# Which of the crystals of space group Cm has the wanted longitudinal speed of sound?

Which of 13 crystals of space group Cm has a longitudinal speed of sound of 2.695 km/s, within 0.100 km/s? We calculate the longitudinal speed of sound for one candidate at a time with PET-OMAD-S in UPET 0.3.1.

The table below gives the volume per atom for each candidate, as obtained in earlier calculations.

| candidate | volume per atom (Å³) |
|---|---|
| Ta3W3C5 | 11.17 |
| Al4Ga2Sb3As3 | 25.71 |
| GaIn4As5 | 27.09 |
| AlGaIn3As3P2 | 24.77 |
| Si10GeSn | 21.21 |
| ZrSi5Ge5C | 20.07 |
| AlIn2As2N | 21.35 |
| In2IBr | 32.56 |
| Hf2TaVC2 | 13.98 |
| Mg3Zn2HgSe2S4 | 22.87 |
| Zn3CdTeSe2S | 24.25 |
| In3SbTe5Se | 29.26 |
| Si2Ge3C | 18.85 |

Earlier results for crystals of space group Cm show that those with a larger volume per atom mostly have a lower longitudinal speed of sound, and we use this to guide the choice.

Starting with Ta3W3C5, we get 5.979 km/s. The value is too high. GaIn4As5 has a larger volume per atom, namely 27.09 Å³, so it comes next, giving 3.989 km/s. That is too high, so next comes a crystal with a larger volume per atom: In2IBr, whose volume per atom is 32.56 Å³. It gives 2.377 km/s. Drawing a straight line through the last two points, we expect the target at a volume per atom of roughly 31.48 Å³. In3SbTe5Se, with 29.26 Å³, is nearest among those left. Its result is 2.709 km/s. With this result inside the tolerance, the search has found its crystal after four runs.